Sheets that contain tellurium screened by interlayer binding energy

Our candidates are 10 sheets that contain tellurium. The goal is an interlayer binding energy of 0.2050 J/m², within 0.0080 J/m². Each calculation uses PET-OMat-S+D3(BJ) in UPET and covers one crystal. We already know the layer spacing of each candidate from earlier calculations:

| candidate | form | layer spacing (Å) |
|---|---|---|
| MoTeS | parallel, Te over Mo | 6.41 |
| Al2TeSe | turned 180°, Se over a hollow | 8.24 |
| MnBi2Te4 | parallel, Te over Bi | 13.77 |
| InSbTeSe2 | parallel, Te over Se | 10.36 |
| InTe | turned 180°, Te over In | 8.74 |
| BiSbTeSe2 | turned 180°, Se over Te | 9.78 |
| WTeS | parallel, S over Te | 7.04 |
| Sb2Te2Se | turned 180°, Se over Te | 10.78 |
| ZnSnTe2 | turned 180°, Te over a hollow | 8.02 |
| BiAsTeSe2 | turned 180°, Te over Se | 10.50 |

Earlier results give us a rule of thumb for sheets that contain tellurium. When the layer spacing is larger, the interlayer binding energy is mostly lower. This guides which candidate we try.

We start with InSbTeSe2. The result is 0.2412 J/m².

We are above the target. So we look for a larger layer spacing. Sb2Te2Se, at 10.78 Å, gives 0.2080 J/m².

It meets the target within the tolerance. We have found our crystal.